Among 10 crystals of space group Cm, which one reaches a shear modulus of 27 GPa, within 4 GPa? We calculate the shear modulus with PET-OMat-S in UPET, candidate by candidate. The mean nearest-neighbour distance of every candidate is known from earlier calculations. Here they are.

```
candidate     mean nearest-neighbour distance (Å)
Zn2HgPbTe4                                 2.7522
Ta5WC2N4                                   2.0851
Zn4CdSe2S3                                 2.4040
AlGa5N6                                    1.9447
Al2GaAsP2                                  2.4008
Nb5VN3                                     2.1119
Ge2SnPbAs2P2                               2.5753
Ta2W2Mo                                    2.7677
Ca4I5Br3                                   3.0152
TiWSnTe6                                   2.7779
```

The trend holds within crystals of space group Cm. Earlier results link a larger mean nearest-neighbour distance to a lower shear modulus in most cases. So the mean nearest-neighbour distance guides the choice.

The search begins with Zn2HgPbTe4, which gives 9 GPa.

The last result is too low. So the next candidate has a smaller mean nearest-neighbour distance: Ge2SnPbAs2P2, at 2.5753 Å. It gives 21 GPa.

Linear estimate from the last two results: mean nearest-neighbour distance about 2.4868 Å. Closest remaining candidate Zn4CdSe2S3 (2.4040 Å) gives 27 GPa.

This is the crystal we were looking for. Its result matches the target, 27 GPa.